Al2GaN3 (P3m1): finding the strain along [0001] under uniaxial stress that gives a chosen band gap

At what strain along [0001] under uniaxial stress does the band gap of Al2GaN3 (P3m1) reach 2.66 eV, within 0.01 eV? Calculations with PBE in GPAW answer this question. The settings open to calculation are 0, +1, +2 and +3 %.

At 0 %, the calculation yields 2.75 eV. The opening run sat at one end of the range of settings. Its value is too high. This leaves only the settings on one side. The search continues with +2 %, which yields 2.56 eV. By a linear estimate, the target lies at about +0.9 %. The closest setting we can use is +1 %, which gives 2.66 eV. The tolerance is satisfied. The search therefore ends.